For ScAl2InN4 (P3m1), the pressure that gives a lattice parameter a of 3.29 Å, within 0.01 Å, is sought with PBE calculations in the unnamed plane-wave code. Available settings for runs: 0, 3, 6 and 9 GPa, and none in between.

A first calculation at 0 GPa yields 3.33 Å. So far the result is too high, and pressure usually shortens the lattice parameters. The search therefore moves to 6 GPa: 3.29 Å. The result lies within tolerance, and the search is complete after two runs.